This brief looks for the strain along a shortest lattice vector under uniaxial stress at which InCuP2Se6 (single layer) has an electron affinity of 4.606 eV, to within 0.009 eV. The calculations use PBEsol and are run with CP2K. For reference, the available settings are -1, 0, +1 and +2 %, and no others.

The first run, at 0 %, gives 4.635 eV. This is too high. One run does not show which way to go, so a second run is made at −1 %. It gives 4.590 eV. The search stops here with no setting found. The target of 4.606 eV falls between the results for the neighbouring settings −1 % and 0 %, but both miss the tolerance. The closest result is 4.590 eV, for −1 %. Between them, a straight line reaches the target at about −0.6 %.